### Reaching a target lattice parameter a in TaNbTe8 (P422) by adjusting the share of Te replaced by Se

Which share of Te replaced by Se gives TaNbTe8 (P422) a lattice parameter a of 6.40 Å, within 0.03 Å? Calculations with r2SCAN, carried out in the unnamed plane-wave code, settle this. Runs can be carried out at 0, 37.5, 50, 87.5 and 100 %, and at no other setting.

The search begins at 50 %, which yields 6.31 Å. The result lies below the target. A single run gives no direction, so the next run is at 37.5 %. This yields 6.39 Å. With this value the target is reached within the tolerance. The search is complete.